The Young's modulus of crystals that contain copper and the search for a target value

Which of 9 crystals that contain copper has a Young's modulus of 115.01 GPa, within 5.00 GPa? The Young's modulus is calculated with PET-MAD-S 1.6 in UPET, one candidate at a time.

Earlier calculations give the volume per atom of each candidate, as listed below.

```
candidate	structure	volume per atom (Å³)
Cu2BrCl	P3m1	20.806
TlCuTe2	I-42d	31.360
CdCu2SiSe4	I-4	22.521
Cu3I2Br	Cc	25.623
AlCu3	Cu3Au type	12.111
CuAg2Sn	Pmmn	17.290
ZnCu2Hg	Pmmm	14.289
Ta2Al5Cu	P4/mmm	15.250
Cu12SiGeSn2	Fmm2	13.030
```

Among crystals that contain copper, a larger volume per atom mostly goes with a lower Young's modulus, according to earlier results. The choice of candidate follows this.

TlCuTe2 comes first. Its Young's modulus is 48.23 GPa.

The value falls short, so the next candidate has a smaller volume per atom: Cu3I2Br (25.623 Å³), giving 37.17 GPa.

Contrary to the rule of thumb, Cu3I2Br lands further from the target. Volume per atom alone does not decide the outcome, and the search continues. Since the value is too low, CuAg2Sn follows, with its smaller volume per atom of 17.290 Å³. The result is 64.16 GPa.

The result is too low. Next is Cu12SiGeSn2, whose volume per atom is smaller at 13.030 Å³, and it gives 116.16 GPa.

This crystal meets the target within the tolerance, which ends the search.